**Identifying a crystal among crystals that contain selenium with a required maximum zone-centre phonon frequency without LO shift**

The aim is to find, among 11 crystals that contain selenium, a crystal whose maximum zone-centre phonon frequency without LO shift is 499.7 cm⁻¹ to within 10.0 cm⁻¹. Candidates are calculated one after another using LDA in Quantum ESPRESSO. Previous calculations give the following volumes per atom for the candidates.

```
candidate,structure,volume per atom (Å³)
CaZrSeO2,P4/mmm,17.649
PtSe2,CdI2 type,19.166
BeSe,zinc blende,16.434
MgSe,rock salt,19.602
K2Se,antifluorite,34.170
WSe2,P6_3/mmc,19.527
HfSe2,CdI2 type,23.163
Zn2SeS,P3m1,20.019
Pb2SeS,R-3m,26.156
GeSeS,P3m1,20.017
ZnSe,wurtzite,21.569
```

Earlier results for crystals that contain selenium show that those with a larger volume per atom mostly have a lower maximum zone-centre phonon frequency without LO shift. This relation guides the choice of the next candidate.

1. GeSeS is calculated first. Its maximum zone-centre phonon frequency without LO shift is 349.4 cm⁻¹.
2. The value lies below the target. Moving to a smaller volume per atom, the next choice is BeSe (volume per atom: 16.434 Å³), with the result 522.8 cm⁻¹.
3. A straight line through the last two results puts the target at a volume per atom of about 16.911 Å³. Of the remaining candidates, CaZrSeO2 comes closest (17.649 Å³), and it gives 497.6 cm⁻¹.

This candidate satisfies the target within the tolerance, which completes the search after three runs.